**SiC (wurtzite): setting the minimum direct gap by changing the thickness of a hydrogen-capped film with (10-10) faces**

For SiC (wurtzite), the thickness of a hydrogen-capped film with (10-10) faces is changed until the minimum direct gap is 3.14 eV, within 0.03 eV. All runs are done with PBE in GPAW 26.7.0. Only the values 5.4, 8, 10.7 and 13.4 Å can be sampled in the calculations.

The first run, at 13.4 Å, gives 2.92 eV. Run one used the outermost setting, and the value came out too low. The remaining settings are all on one side. The search moved to 10.7 Å. This run gave 3.00 eV.

The value moved toward the target but did not reach it. The next run goes further, to 5.4 Å. It gives 3.48 eV. The results at 5.4 Å and 10.7 Å bracket the target. A run at 8 Å, between them, gives 3.15 eV. This result lies close enough to the target of 3.14 eV. The search stops after four runs.